Sought: a crystal among 12 crystals that contain tantalum whose longitudinal speed of sound is 4.26 km/s, within 0.10 km/s. The longitudinal speed of sound is obtained with MACE-MPA-0 in MACE 0.3.16, for one candidate at a time. The mean atomic mass of each candidate is already known and is listed below.

| candidate | structure | mean atomic mass (u) |
|---|---|---|
| Ta7WSi2C6 | Cm | 98.67 |
| TaReW | Amm2 | 183.67 |
| TiTa2Co9 | R3m | 78.35 |
| TaNb3C4 | R-3m | 63.46 |
| SrTaRu2Si2 | P4mm | 87.81 |
| Li2TaSbO6 | P4/m | 41.26 |
| Ta3Nb5 | Pmmm | 125.92 |
| BaTa2PbO6 | P4/mmm | 80.24 |
| Na2TaNbO6 | Fm-3m | 41.58 |
| ZrTa3Si4 | Cmc2_1 | 93.30 |
| TaBi2SbO8 | Immm | 70.72 |
| Ta5Nb5N12 | P321 | 69.88 |

Among crystals that contain tantalum, a higher mean atomic mass has mostly been found together with a lower longitudinal speed of sound in earlier results, and the selection was guided accordingly. First, Ta7WSi2C6 is calculated, giving a longitudinal speed of sound of 5.56 km/s. With the result too high, Ta3Nb5 is taken next, as its mean atomic mass of 125.92 u is higher. It gives 4.23 km/s. The target of 4.26 km/s is matched within the tolerance by this crystal, and the search was closed after two runs.